## Search over strain along [1-100] under uniaxial stress for the density of Y5Sb3 (P6_3/mcm)

The question was at which strain along [1-100] under uniaxial stress the density of Y5Sb3 (P6_3/mcm) reached 6.13 g/cm³, within 0.01 g/cm³. It was answered with PET-MAD-S 1.6 calculations in UPET. Runs were available for -1, 0, +1 and +2 %, and only for these.

The search began at 0 %, which gave 6.09 g/cm³. The value so far was too low. Because stretching a crystal usually lowers its density, the next run used −1 %, which gave 6.13 g/cm³. With this the target of 6.13 g/cm³ was met within the tolerance, and the search stopped.